# Selecting from crystals of space group Cm that contain oxygen by minimum direct gap

Among 12 crystals of space group Cm that contain oxygen, I searched for one whose minimum direct gap is 4.32 eV to within 0.20 eV. Each candidate was calculated separately with LDA in Quantum ESPRESSO 7.5. Earlier calculations provide the formation energy for all candidates. I list them here.

```
candidate   formation energy (eV/atom)
Sc2TiSiO7                      -3.5957
Sc2Cd3SiO8                     -2.3794
Al2Cd3SiO8                     -2.2543
In2Cd3SnO8                     -1.5813
In2Cd3SiO8                     -1.6613
TiZnMoO6                       -2.4759
SiGeN2O                        -1.4194
TiZnWO6                        -2.5493
LaYSc2O6                       -3.8201
Ga2Cd3SiO8                     -1.8370
BaZr2PbO6                      -3.2328
Sc2AlGaO6                      -3.2816
```

Among crystals of space group Cm that contain oxygen, earlier results indicate that a higher formation energy usually comes with a smaller minimum direct gap. This tells me which candidate to try.

1. I began with SiGeN2O, whose minimum direct gap I calculated as 3.68 eV.
2. The result is below the target. Next came Ga2Cd3SiO8, with a lower formation energy of -1.8370 eV/atom, which gave 0.80 eV.
3. For Ga2Cd3SiO8 the value moved the wrong way, so the formation energy is only a rough guide. The search continued. To bring the value up, I picked Sc2TiSiO7, with a lower formation energy (-3.5957 eV/atom), and got 4.25 eV.

With this result inside the tolerance, I have found the crystal, after three runs.